For Zr3Ti3C2N4 (Cm), the strain along [010] under uniaxial stress is sought at which the density equals 6.326 g/cm³ to within 0.007 g/cm³. The runs were made in VASP 6.6.1 with PBEsol. For this question, results can be obtained at 0, +1, +2 and +3 % only.

A first run was made at +2 %, giving 6.273 g/cm³. With the value so far being too low, the search is moved towards +1 %, because stretching a crystal usually lowers its density. This run gives 6.307 g/cm³. A linear estimate from the last two runs places the target near +0.4 %. The closest available setting is 0 %, where 6.340 g/cm³ was obtained. The target of 6.326 g/cm³ lies between the results for 0 % and +1 %, which are neighbouring settings, but neither result is within the tolerance. The closest result, 6.340 g/cm³, is obtained with 0 %. A straight line between the two results reaches the target at about +0.4 %.